Using PBEsol in VASP 6.6.1, we will calculate the effective electron mass of 9 crystals that contain aluminium one by one until we find one at 0.28 mₑ, allowing a deviation of 0.01 mₑ. One detail to keep in mind is that the crystal structures were relaxed with r2SCAN before these calculations were made. Earlier calculations give the minimum direct gap of each candidate, listed in the table below.

```
candidate  structure  minimum direct gap (eV)
HfAl2SnO6     P4/mmm                      2.2
Sc2AlN3         C2/m                      0.4
HfAl2PbO6     P4/mmm                      3.0
Al3Ga4As7         Cm                      1.0
La2YAl3O9     P4/mmm                      3.5
MgHfAl2O6     P4/mmm                      3.0
SrHfAl2O6     P4/mmm                      2.7
AlInO3          R-3c                      2.1
Ba3AlPO7      P6_3mc                      3.4
```

Here a trend helps: among crystals that contain aluminium, a larger minimum direct gap mostly goes with a larger effective electron mass, according to earlier results. This guides which candidate to try next.

1. Starting with MgHfAl2O6, the calculation yields 0.35 mₑ.
2. Because the result is too high, we choose HfAl2SnO6, whose minimum direct gap of 2.2 eV is smaller. Its result is 0.47 mₑ.
3. The result for HfAl2SnO6 moved away from the target, against the rule of thumb. So minimum direct gap is not all that counts, and the search continues. Because the result is too high, we choose Al3Ga4As7, whose minimum direct gap of 1.0 eV is smaller. Its result is 0.06 mₑ.
4. That falls short, so the next candidate is AlInO3, with a larger minimum direct gap of 2.1 eV. Its result is 0.28 mₑ.

This crystal matches the target, which ends the search after four runs.